Question: which of 11 crystals that contain germanium has a formation energy of −2.31 eV/atom, within 0.09 eV/atom? The formation energy is calculated one candidate at a time with LDA in VASP 6.6.1. From earlier calculations, the volume per atom of each candidate is known:

```
candidate     structure  volume per atom (Å³)
LaAlGe           I4_1md                22.305
CdGe2SnO7            C2                12.775
MgGeSb2             R3m                30.940
SiGeSn2O8          Cmm2                10.101
SiGe        zinc blende                20.851
Ni2PdIrGe4           Pm                14.127
HfTiGe2            Amm2                16.449
MgGeAs2           I-42d                24.064
SiGe7                R3                19.967
TiGe2O6            C222                17.350
CaCdGe            P-62m                21.454
```

For crystals that contain germanium, earlier results link volume per atom and formation energy: where the volume per atom is larger, the formation energy is mostly higher as well. This sets the order of the search.

Run 1, CaCdGe: −0.58 eV/atom. The result is too high. Moving to a smaller volume per atom, SiGeSn2O8 at 10.101 Å³ gives −2.27 eV/atom. Result for SiGeSn2O8: −2.27 eV/atom, which meets the target.